# The biaxial strain in the (110) plane that gives ZrHfTi2O8 (P-4m2) a chosen band gap

This entry records a search for the biaxial strain in the (110) plane at which ZrHfTi2O8 (P-4m2) attains a band gap of 2.202 eV to within 0.005 eV, using AM05 in SIESTA. Calculations for this entry are available only at -2.4, -1.6, -0.8 and 0 %.

Starting at -2.4 %, the calculation gives 2.128 eV. The opening run sat at the end of the available range and fell short of the target. Only one direction is left to try, so -1.6 % follows, with a result of 2.167 eV. A linear estimate from the last two results puts the target near -0.88 %, so the next run is at -0.8 %, the closest setting available, and gives 2.201 eV. This result lies within the tolerance, and the search ends.